At which pressure does the volume per atom of SrZr2PbO6 (Pmm2) reach 14.792 Å³, within 0.040 Å³? Calculations with MACE-MPA-0 in MACE 0.3.16 answer this. The accessible settings are limited to 0, 2.5, 5 and 7.5 GPa.

First run: 0 GPa, with 15.062 Å³. With the value too high and given that pressure lowers the volume per atom, the next run uses 5 GPa. It gives 14.534 Å³.

By a straight line through the last two results, the target lies at about 2.6 GPa. Run at the nearest setting, 2.5 GPa: 14.781 Å³. The result is within the tolerance, so the search stops here, after three runs.